Matching a target Debye temperature within crystals of three elements

9 crystals of three elements are candidates. Target Debye temperature: 236 K, within 10 K. Each is calculated in turn with GFN1-xTB in tblite 0.8.0. Mean atomic mass is known for all candidates and listed here:

| candidate | structure | mean atomic mass (u) |
|---|---|---|
| B5P4N | Cm | 19.2 |
| Al3Ga4As7 | Cm | 63.2 |
| In3AsP2 | P3m1 | 80.2 |
| V5CN4 | I4/m | 32.3 |
| Al5BP6 | Cm | 27.6 |
| Ga3In2P5 | R3m | 59.4 |
| Al3AsP2 | Imm2 | 36.3 |
| Ti4GeC3 | P-43m | 37.5 |
| In3AsP2 | C222_1 | 80.2 |

Earlier results for crystals of three elements show that those with a higher mean atomic mass mostly have a lower Debye temperature. This guides the choice. The first candidate, Ti4GeC3, gives 316 K. This is too high, so a crystal with a higher mean atomic mass is taken next: Ga3In2P5, whose mean atomic mass is 59.4 u. It gives 331 K. With Ga3In2P5 the result moved away from the target. So mean atomic mass is not all that counts, and the search continues. To bring the result down, In3AsP2 (P3m1) was tried, having a higher mean atomic mass of 80.2 u. It gives 230 K. This crystal lies within tolerance of the target, and the search is complete.